Which biaxial strain in the (001) plane gives ZrTi4N5 (I4/m) a density of 5.58 g/cm³, within 0.01 g/cm³? Runs with MACE-MPA-0 in MACE are carried out until this is settled. Only the settings -1, 0, +1 and +2 % can be used in the calculations.

Starting at 0 %, the value comes out as 5.75 g/cm³. It is known that stretching a crystal usually lowers its density. With the present value too high, the search therefore continues with +1 %, and the result is 5.66 g/cm³. The last two runs suggest, by a linear estimate, a setting of about +1.9 %. The closest one available is +2 %, and it yields 5.58 g/cm³. Since this is within the tolerance, the search is complete.